# Finding the share of Al replaced by Ge that gives AlAs (wurtzite) the wanted lattice parameter a

At which share of Al replaced by Ge does the lattice parameter a of AlAs (wurtzite) reach 4.0695 Å, within 0.0030 Å? We answered this with calculations using r2SCAN in VASP. The available runs are restricted to 0, 5.56, 12.5 and 25 %, and intermediate settings were not computed.

A first calculation at 5.56 % yields 4.0180 Å. Since the value is too low and one run cannot tell which way to go, we checked 0 % as well and found 4.0049 Å. From a straight line through the two latest points, the target should lie at about 27.4 %. The closest setting, 25 %, gives 4.0709 Å. This is within the tolerance, which ends the search after three runs.